## Selecting from crystals that contain phosphorus by volume per atom

This search covers 11 crystals that contain phosphorus, and the aim is a volume per atom of 11.6 Å³ within 0.3 Å³. Candidates are calculated one by one with PBE+U in VASP 6.6.1.

For every candidate, the known mean atomic mass is given in the following table.

```
candidate,mean atomic mass (u)
GdTbP2O8 (I-4m2),42
Na2NiP2O7 (C2/c),23
GdNi4P2 (P4_2/mnm),65
Eu4Pd5P5 (Cmcm),92
Eu2Au12As6P (P-3),150
Sr3Eu2Mg2P6 (Pbam),62
V2CoP2O10 (P2_1/c),26
Gd4Mn2P5 (P-3m1),81
ZnGeP2 (I-42d),50
GdCu10P4 (C2/m),61
GdMn4P12 (Im-3),44
```

Earlier results for crystals that contain phosphorus show that those with a higher mean atomic mass mostly have a larger volume per atom, and this guides the choice.

Starting with GdCu10P4, the calculation gives 14.0 Å³.

Since the result is above the target, the next candidate has a lower mean atomic mass. The choice is GdMn4P12 (44 u), which gives 14.7 Å³.

With GdMn4P12, the result moves away from the target, so the mean atomic mass cannot be all that matters. The search proceeds. Since the result is above the target, the next candidate has a lower mean atomic mass. The choice is V2CoP2O10 (26 u), which gives 11.8 Å³.

Here the search stops, since this crystal meets the target within the tolerance.